# Picking one of the films that contain titanium by its density of states near the Fermi level

The question was which of 11 films that contain titanium had a density of states near the Fermi level of 0.63 states/eV per atom, within 0.04 states/eV per atom. I calculated the density of states near the Fermi level for one candidate at a time with LDA in the unnamed plane-wave code.

Earlier calculations had given the mean nearest-neighbour distance for every candidate, listed below.

```
candidate          crystal structure                     film  mean nearest-neighbour distance (Å)
Ti2Al3(111)                        –  12 Å, Ti at the surface                                 2.75
TiS(10-10)                 NiAs type                   13.8 Å                                 2.39
Ti2Ag(001)                    I4/mmm                    6.0 Å                                 2.80
TiIrO4(100)                     Cmmm                    6.4 Å                                 1.88
HfTiTaN3(11-20)                 P3m1                    6.1 Å                                 2.03
Ti3Nb3Se2O10(010)                  –  10 Å, Se at the surface                                 2.01
Ti2CoCu(010)                  P2_1/m                    7.5 Å                                 2.33
Ti3Ir3S2O10(100)                   –   10 Å, S at the surface                                 1.98
Ti2Ta5W7(100)                      –  11 Å, Ti at the surface                                 2.67
Ti2InAg(110)                    P4mm                    7.0 Å                                 2.73
TiAg(100)                     P4/nmm                    7.1 Å                                 2.70
```

Earlier results for films that contain titanium showed that those with a larger mean nearest-neighbour distance mostly had a higher density of states near the Fermi level, so I used that to guide the choice.

1. I started with TiIrO4(100), which gave 0.48 states/eV per atom.
2. Since the value was too low, I went for Ti3Nb3Se2O10(010), with a larger mean nearest-neighbour distance of 2.01 Å. It came out at 0.61 states/eV per atom.

That matched the target of 0.63 states/eV per atom within the tolerance, which made this crystal the answer.